At which thickness of a hydrogen-capped film with (110) faces does SiC (zinc blende) reach an electron affinity of 2.531 eV, within 0.040 eV? PBE calculations in VASP answer this. Runs are possible only at 4.6, 7.7, 10.8 and 13.9 Å.

At 10.8 Å: 3.255 eV. Too high, but which way to go is not yet known. At 7.7 Å: 3.032 eV. The trend is right but too small, so 4.6 Å follows and gives 2.521 eV. The result is close enough to 2.531 eV, so the search is complete after three runs.